Searching crystals that contain tellurium for a target Debye temperature

We want to find, among 14 crystals that contain tellurium, one with a Debye temperature of 175.02 K give or take 4.00 K. Each candidate is calculated in turn using UPET with PET-OMat-S. For every candidate the mean atomic mass is known in advance, as shown here.

```
candidate    structure  mean atomic mass (u)
ScCuTeS           Pmm2                 67.04
Al2GaIn5Te8         C2                107.41
Zn2SnTe2Se       P-3m1                 97.27
AlIn3Ag4Te8         C2                113.98
Al2TeSe2            P1                 67.90
PtGeTeSe        P4/mmm                118.57
Ag2GeTe3        Cmc2_1                111.86
Cd3HgTe2Se2       P3m1                118.87
CdHgTeSe          Pmm2                129.89
AlInCdTe2S2         C2                 81.93
MgCd3Te4         P-43m                108.99
Zn3PtTeSe3      P4/mmm                 94.47
MgZnCd2Te4        Pmm2                103.11
ZnCuTeS            R3m                 72.15
```

The search draws on a trend seen in earlier results for crystals that contain tellurium: a higher mean atomic mass mostly comes with a lower Debye temperature.

The first candidate is Zn3PtTeSe3, and its Debye temperature comes out at 248.20 K. Too high, so we pick a candidate with a higher mean atomic mass. CdHgTeSe has 129.89 u and gives 150.90 K. Drawing a straight line through the two latest results, we expect the target near a mean atomic mass of 121.11 u. The closest remaining candidate is Cd3HgTe2Se2 (118.87 u), which gives 159.44 K. The last two results, joined by a straight line, point to a mean atomic mass near 98.77 u. Running Zn2SnTe2Se, whose mean atomic mass of 97.27 u is the nearest among those left, gives 200.32 K. A linear estimate from the last two results points to a mean atomic mass of roughly 110.64 u. We take Ag2GeTe3, at 111.86 u the nearest one left, and obtain 150.06 K. A straight line through the last two results puts the target at a mean atomic mass of about 104.61 u. Of the candidates left, MgZnCd2Te4 comes nearest with 103.11 u, and it gives 172.67 K. This is the crystal we were looking for, and the search ends here.